Screening of films with (10-10) faces for a target electron affinity

Target: an electron affinity of 4.05 eV, within 0.08 eV, among 11 films with (10-10) faces. Each candidate is calculated in turn with HSE06@PBE in GPAW 26.7.0. Structures were relaxed beforehand with r2SCAN, not with the method used here.

Earlier calculations give the following values of band gap for the candidates.

```
candidate         crystal structure    film  band gap (eV)
AlAs(10-10)                wurtzite  14.0 Å           2.17
Ga6SbAs5(10-10)                P31m   6.1 Å           1.29
ZnPbSeS(10-10)               P6_3mc   6.8 Å           2.73
HgSe(10-10)                  P3_121   6.2 Å           1.71
MgO(10-10)                 wurtzite  11.4 Å           4.51
Al2GaB3N6(10-10)               P31m   8.6 Å           3.91
Cd2SeS(10-10)                P6_3mc   3.7 Å           2.50
ZnS(10-10)                 wurtzite   6.6 Å           3.55
BP(10-10)                  wurtzite  16.5 Å           1.20
GaAs(10-10)                wurtzite   6.9 Å           1.77
AlN(10-10)                 wurtzite  13.5 Å           4.03
```

Earlier results for films with (10-10) faces show that those with a larger band gap mostly have a smaller electron affinity. This was used to guide the choice. First candidate: Al2GaB3N6(10-10). Result: 2.12 eV. Below target, so the next candidate has a smaller band gap: BP(10-10) at 1.20 eV, giving 4.09 eV. With this, a crystal matching the target of 4.05 eV is identified. The search ends here.